Which of 10 crystals that contain sulfur has an effective hole mass of 1.5 mₑ, within 0.1 mₑ? The effective hole mass is calculated with TPSS in VASP, one candidate at a time. The crystal structures were relaxed beforehand with PBEsol.

Earlier calculations give the minimum direct gap for every candidate. The values are as follows.

| candidate | minimum direct gap (eV) |
|---|---|
| PbS2O5 (P2_1/c) | 3.889 |
| Ge3SnS4 (Cm) | 0.936 |
| GeSO3 (P2_1/m) | 3.390 |
| Cd3SeS2 (Cm) | 1.136 |
| Mg3Hg2SeS4 (R3m) | 0.405 |
| BePbSeS (P3m1) | 0.749 |
| CdZnS2 (P3m1) | 1.645 |
| HgPbSeS (P3m1) | 0.634 |
| K5PS4Cl2 (Amm2) | 3.091 |
| Zn3CdS4 (P3m1) | 1.830 |

The choice is guided by earlier results for crystals that contain sulfur. In these, a larger minimum direct gap mostly accompanies a larger effective hole mass.

HgPbSeS is calculated first and gives an effective hole mass of 0.7 mₑ. The value lies below the target. Next comes Zn3CdS4, which has a larger minimum direct gap, namely 1.830 eV, and gives 0.5 mₑ. Contrary to the expected tendency, Zn3CdS4 lies further from the target than before. The minimum direct gap alone does not decide the outcome, and the search goes on. A value below the target calls for a larger minimum direct gap. The choice is GeSO3, whose minimum direct gap is 3.390 eV, and its result is 1.5 mₑ. This crystal fulfils the condition. The search ends after three runs.